The question: which of 8 crystals of space group Pm-3m that contain oxygen has a lattice parameter a of 4.82 Å, within 0.03 Å? The lattice parameter a is calculated with vdW-DF3-opt2 in Quantum ESPRESSO 7.5, one candidate at a time. We already know the mean atomic mass of every candidate. It is listed below:

| candidate | mean atomic mass (u) |
|---|---|
| Y3MgO | 61 |
| Y4O | 74 |
| La3MgO | 91 |
| ZnCd3O4 | 58 |
| Zn3CdO4 | 47 |
| Sc3InO | 53 |
| La4O | 114 |
| Sc3AlO | 36 |

Earlier results on crystals of space group Pm-3m that contain oxygen help here. Where the mean atomic mass is higher, the lattice parameter a is mostly larger. The next candidate is chosen on this basis. Starting with Sc3InO, we obtain 4.41 Å. The result is too low. La3MgO has a higher mean atomic mass, namely 91 u. It comes out at 5.09 Å. The linear estimate from the last two results is a mean atomic mass of about 76 u. Among the remaining candidates, Y4O is nearest, with 74 u. The result is 4.90 Å. Drawing a straight line through the last two results gives about 67 u for the mean atomic mass. Of those left, Y3MgO (61 u) is nearest: 4.80 Å. The target was 4.82 Å. This crystal meets it, so the search stops here.